Calculations with PBE0@PBE in GPAW were made, one candidate at a time, to find which of 11 crystals of three elements had a band gap of 2.146 eV within 0.090 eV. The structures used here came from an earlier relaxation with rev-vdW-DF2. The candidates, with their mean atomic mass as already known:

| candidate | structure | mean atomic mass (u) |
|---|---|---|
| WMoTe4 | Cc | 131.70 |
| LaTeCl | P6_3mc | 100.65 |
| WMoS4 | Cc | 68.01 |
| B3SbN2 | P31m | 30.37 |
| Ge3Pb5O8 | Cm | 86.37 |
| GeSnS2 | Pmn2_1 | 63.86 |
| Pb4SeS3 | Imm2 | 125.49 |
| Ge3SO6 | Cmcm | 34.59 |
| ZnSnO2 | P4mm | 54.02 |
| ZrSeS | P-3m1 | 67.42 |
| ZnSnTe2 | R3m | 109.82 |

Earlier results for crystals of three elements showed that those with a higher mean atomic mass mostly had a smaller band gap. This guided the choice of candidates.

The search began with B3SbN2, which gave 2.515 eV. The result was too high. Next came Ge3SO6, with a higher mean atomic mass of 34.59 u, which gave 4.688 eV. Against the rule of thumb, Ge3SO6 took the result further from the target. The mean atomic mass was clearly not the only factor, and the search continued. Being too high, the result pointed to a higher mean atomic mass. Pb4SeS3 (125.49 u) was calculated next and gave 2.000 eV. From the last two results, a linear estimate placed the target near a mean atomic mass of 120.55 u. The candidate closest to this, ZnSnTe2 with 109.82 u, gave 0.784 eV. With ZnSnTe2, the result moved away from the target despite its mean atomic mass. The rule of thumb did not hold here, and the search went on. Being too low, the result pointed to a lower mean atomic mass. WMoS4 (68.01 u) was calculated next and gave 2.112 eV. That result was within the tolerance, and the search among the crystals ended with this one.